For SiSn2 (Imma), we are looking for the strain along [010] under uniaxial stress that gives a volume per atom of 30.472 Å³ within 0.010 Å³. Each run is a PBE calculation in VASP. Runs are only possible at -0.5, 0, +0.5 and +1 %.

At 0 %, the starting point, the result is 30.549 Å³. So far the result is too high. Since stretching a crystal usually gives it more volume, we moved to -0.5 % next, and that gave 30.474 Å³. We are now within the tolerance of the target, so no further runs are needed. In total the search took two runs.